Pd2GeBi (Cm): choosing the strain along [100] under uniaxial stress to reach a target uniaxial stress

For Pd2GeBi (Cm), we search for the strain along [100] under uniaxial stress that brings the uniaxial stress to -0.209 GPa within 0.040 GPa. Each run is a PET-MAD-S 1.6 calculation in UPET 0.3.1. Only the settings -1, -0.5, +0.5 and +1 % can be computed, and the search is restricted to these values.

The search begins at -1 %, with a result of -0.420 GPa.

The result so far is too low, and more stretching needs more tensile stress. On that basis the search continues with -0.5 %, which returns -0.227 GPa. The result lies within the tolerance, which completes the search after two runs.